### A target ionisation energy among films with (010) faces

Which of 13 films with (010) faces has an ionisation energy of 7.43 eV, within 0.10 eV? To answer this, PBE0@PBE calculations are run in GPAW 26.7.0 on one candidate after another. The geometries were taken from an earlier relaxation with PBEsol. For each candidate, the band gap is already known from earlier calculations. These values are listed below.

| candidate | crystal structure | film | band gap (eV) |
|---|---|---|---|
| LaYO3(010) | P2_1/m | 7.5 Å | 5.0 |
| Hf3SiO8(010) | Cmmm | 9.9 Å | 4.8 |
| ZrHfO4(010) | Pmmn | 7.1 Å | 6.1 |
| AlGaIn2As3P(010) | Cm | 8.2 Å | 2.4 |
| MgSiN2(010) | Pna2_1 | 16.2 Å | 5.1 |
| AlGaIn3As5(010) | Cm | 6.3 Å | 1.5 |
| SiGe(010) | Cm | 3.9 Å, H-capped | 3.5 |
| Ge2TeS(010) | Cm | 4.0 Å | 2.1 |
| SnSiO4(010) | Cmmm | 6.4 Å | 4.1 |
| Zn3CdO4(010) | Cm | 6.6 Å | 3.4 |
| MgZn3O4(010) | Cm | 4.9 Å | 4.4 |
| ZnCdSe2(010) | Cm | 6.2 Å | 3.5 |
| Si5Ge(010) | Imm2 | 17.4 Å, H-capped | 2.0 |

Among films with (010) faces, earlier results show that those with a larger band gap mostly also have a higher ionisation energy. This trend guided the choice of candidates. The first calculation is made for SiGe(010) and gives 5.78 eV. As this is below the target, the next candidate is LaYO3(010), whose band gap of 5.0 eV is larger. Its calculation yields 5.82 eV. The value falls short of the target, and the search therefore moves to a larger band gap. For ZrHfO4(010), with a band gap of 6.1 eV, the result is 7.39 eV. With this result the search is complete: this crystal is the one that was looked for, and it took three runs to find it.